Target: formation energy of -0.7342 eV/atom ± 0.0200 eV/atom among 10 crystals that contain aluminium. Candidates are calculated one by one with PBE in CP2K. Each candidate's mean nearest-neighbour distance is already known from earlier calculations, as listed below.

```
candidate             mean nearest-neighbour distance (Å)
Nb4Al6Ag3Si3 (Pmm2)                                2.6559
AlGaIn3Sb5 (Pm)                                    2.7648
Al7As3P4 (R3m)                                     2.4067
AlGa2In3As3P3 (P31m)                               2.5098
Al3Ni3Ru2 (Pmm2)                                   2.5006
Al4GaIn2As7 (Imm2)                                 2.5128
Al2SeS (Pmn2_1)                                    2.3824
Al3Ga2As3P2 (Cm)                                   2.4233
AlIn3As4 (Amm2)                                    2.5859
TiAl3 (Cu3Au type)                                 2.8135
```

For crystals that contain aluminium, earlier results link mean nearest-neighbour distance and formation energy: where the mean nearest-neighbour distance is larger, the formation energy is mostly higher as well. This sets the order of the search.

Run 1, AlGa2In3As3P3: -0.2880 eV/atom. The result is too high. Moving to a smaller mean nearest-neighbour distance, Al2SeS at 2.3824 Å gives -0.7419 eV/atom. This crystal meets the target within the tolerance. The search stops here.